# Finding the biaxial strain in the (100) plane that gives Cd3HgPd3Sn (Pm) a target in-plane stress

Using SevenNet-l3i5 in SevenNet 0.13.0, the biaxial strain in the (100) plane was adjusted from run to run to bring the in-plane stress of Cd3HgPd3Sn (Pm) to -2.2 GPa, within 0.2 GPa. The available settings are limited to -2, -1, +1 and +2 %.

Run 1 is at +1 % and gives 1.0 GPa. It is known that more stretching needs more tensile stress. As the value at this point was too high, -1 % was chosen next and returned -1.1 GPa.

From a linear estimate the target should lie at roughly -2.0 %. The run is made at -2 %, the closest available setting, and returns -2.2 GPa. This meets the target within the tolerance, and the search finished after three runs.